The aim is to find the strain along [001] under uniaxial stress that brings the volume per atom of TaMo3Se3S5 (Pm) to 18.57 Å³ with a tolerance of 0.03 Å³. Calculations are carried out at the PBE+D3(BJ) level in GPAW. Runs are available exclusively at -1.5, -0.75, 0, +0.75 and +1.5 %, and no intermediate settings were examined.

Starting at 0 %, we obtain 18.51 Å³. The present value is too low. Because stretching a crystal usually gives it more volume, the appropriate next setting is +0.75 %, and this yields 18.64 Å³. The target of 18.57 Å³ lies between the results for the adjacent settings 0 % and +0.75 %, yet neither falls within the tolerance. The closer of the two is 0 %, at 18.51 Å³, and linear interpolation places the target at approximately +0.35 %.